Here we want to know what share of C replaced by N brings the density of TaC (WC type) to 14.5 g/cm³, within a tolerance of 0.1 g/cm³. Each step is a calculation with PET-MAD-S 1.6 using UPET 0.3.1. For this question, the allowed settings are 0, 25, 50, 75 and 100 %. A run at any other setting is not possible.

Our first try is at 25 %, and it gives 14.2 g/cm³. Since the result is too low and a single run cannot show the direction, we try 50 % next, which gives 14.5 g/cm³. Here the result matches the target of 14.5 g/cm³ within the tolerance, and the search ends.